This report tracks a search: we vary the biaxial strain in the (001) plane for Ti3Zn (Pmm2) until its volume per atom reaches 16.211 Å³ within 0.030 Å³, calculating with WC in SIESTA. At present the workflow accepts just the settings -1.5, -0.75, 0, +0.75 and +1.5 %.

We begin with a run at 0 %, which gives 15.941 Å³. The current value is too low, and stretching a crystal usually gives it more volume. The next run therefore uses +1.5 % and returns 16.212 Å³. The value is close enough to 16.211 Å³, so no further runs follow. If we interpolate between the runs, exactly 16.211 Å³ falls at about +1.494 %.